## Biaxial strain in the plane normal to [001] needed for a chosen volume per atom in Mo (bcc)

We look for the biaxial strain in the plane normal to [001] at which Mo (bcc) has a volume per atom of 15.41 Å³, within 0.03 Å³. The runs use PBEsol in the unnamed plane-wave code. We can only run the calculations at -3.94, 0, +0.35 and +1.04 %.

A first calculation at 0 % returns 15.33 Å³. The value so far is too low. Since stretching a crystal usually gives it more volume, the next setting is +0.35 %. It gives 15.40 Å³. This lies within the tolerance of the target. The search took two runs.